Task: find the biaxial strain in its plane at which the work function of ZrHfSn2Se8 (single layer) reached 6.07 eV, within 0.02 eV. Calculations were run with LDA in VASP. The crystal structures had been relaxed with PBEsol before these calculations. We could run the calculations at -1.5, 0, +1.5 and +3 %, and at no other settings.

First run at 0 %: 6.00 eV.

Too low. With only one point the direction was not known, so a second run followed at +1.5 %, giving 6.11 eV.

Between the neighbouring settings 0 % and +1.5 % the result crossed the target, 6.07 eV, but neither run landed within the tolerance. Best result: +1.5 %, giving 6.11 eV. A straight-line estimate placed the target near +1.0 %.